**Searching over the strain along [100] under uniaxial stress for a target mean nearest-neighbour distance in CoB (Cmcm)**

In this example we ask at which strain along [100] under uniaxial stress the mean nearest-neighbour distance of CoB (Cmcm) reaches 1.9621 Å, within 0.0010 Å. We answer the question with calculations using PBE in the unnamed code. In the present case, a calculation can be run at -1.2, 0, +1.2 and +2.4 % only.

Our starting point is 0 %, which gives 1.9586 Å. This is too low. Since a single run does not tell us in which direction to go, we make a second run at -1.2 %, which gives 1.9649 Å. No available setting gives a result within the tolerance. The neighbouring settings -1.2 % and 0 % give results on either side of the target of 1.9621 Å, yet both miss it. Of these, -1.2 % comes closest, with 1.9649 Å. Interpolating linearly between them, we would expect the target at about -0.7 %.